# Tuning the pressure to reach a chosen density for SiGe3O8 (Immm)

For SiGe3O8 (Immm), the question was which pressure would bring the density to 5.66 g/cm³, within 0.01 g/cm³. Runs with PET-OMat-S in UPET 0.3.1 were made to settle it. Runs could be carried out only at 0, 1.5, 3, 4.5 and 6 GPa, so the search was restricted to these settings.

Starting at 0 GPa, we found 5.55 g/cm³. At this stage the value was too low. It is known that pressure raises the density. The search therefore continued with 3 GPa, and the result was 5.63 g/cm³.

A straight line through the last two runs reached the target at about 4.1 GPa. The nearest available setting was 4.5 GPa, which gave 5.67 g/cm³. With the result inside the tolerance around the target of 5.66 g/cm³, the search finished after three runs.

Each of the runs above appears in the table below, listed in the order of calculation.

```
pressure (GPa),density (g/cm³)
0,5.55
3,5.63
4.5,5.67
```